The volume per atom of CaCO3 (Pnma) as a function of biaxial strain in the (001) plane, and where it meets the target

At what biaxial strain in the (001) plane does the volume per atom of CaCO3 (Pnma) come to 12.602 Å³, within 0.006 Å³? Calculations with r2SCAN in VASP 6.6.1 will settle this. We should keep in mind that runs can only be made at the following settings: 0, +0.8, +1.6 and +2.4 %.

We begin at 0 % and obtain 12.488 Å³. The value so far is too low. Since stretching a crystal usually gives it more volume, the next setting should lie on the side this indicates, and so we take +0.8 %, which gives 12.533 Å³.

A linear estimate from the last two runs puts the target at roughly +2.03 %. The nearest setting is +2.4 %, which gives 12.598 Å³. That meets the tolerance, and we can stop after three runs.

In order of execution, the runs discussed so far are summarised below.

```
strain (%)  volume per atom (Å³)
0                         12.488
0.8                       12.533
2.4                       12.598
```